The aim is to find the biaxial strain in the (010) plane at which Zn3HgSe2S2 (Amm2) has a mean nearest-neighbour distance of 2.428 Å, to within 0.001 Å. Each trial setting is calculated with WC using SIESTA 5.4.2. Runs are available at -1, 0, +1 and +2 % and at no other settings.

We begin at +1 % and obtain 2.419 Å. The value obtained so far is too low. Since stretching a crystal usually moves its atoms apart, the next run uses +2 %, which gives 2.428 Å. That is within the tolerance, and the search stops here, after two runs in total.